Which of 16 crystals of space group R3m has a volume per atom of 19.86 Å³, within 0.80 Å³? To find out, the volume per atom is calculated with PBEsol in VASP, one candidate at a time. The following table lists the known mean atomic mass of each candidate.

| candidate | mean atomic mass (u) |
|---|---|
| VPO3 | 26.0 |
| AlGa4P3N2 | 42.7 |
| Be2Cd5S7 | 57.5 |
| TiNbAsC | 56.9 |
| Al3Ga2Sb4P | 73.8 |
| Al7Sb3P4 | 48.4 |
| MgHg4Te2Se3 | 131.9 |
| HfTi2Nb2N5 | 53.0 |
| ScBN2 | 20.9 |
| Hg2AsI | 150.8 |
| Si4Ge3SnC8 | 34.1 |
| Ga6InSb5P2 | 86.0 |
| KVS2 | 38.5 |
| GePb5C4 | 115.7 |
| BaCaCl2F2 | 47.7 |
| Al4SbAsP2 | 45.8 |

Within crystals of space group R3m, earlier results link a higher mean atomic mass to a larger volume per atom in most cases. That link steers the choice.

Calculated first, Ga6InSb5P2 yields a volume per atom of 26.88 Å³. That is too high, so the next candidate should have a lower mean atomic mass: Al7Sb3P4, at 48.4 u. It gives 24.00 Å³. The value is above the target, so the next choice is ScBN2, with a lower mean atomic mass of 20.9 u, and it gives 9.81 Å³. The last two results, taken along a straight line, suggest a mean atomic mass of about 40.4 u. Among the remaining candidates, KVS2 with 38.5 u lies closest. Its result is 19.88 Å³. That matches the target of 19.86 Å³ within the tolerance, so the search ends with this crystal.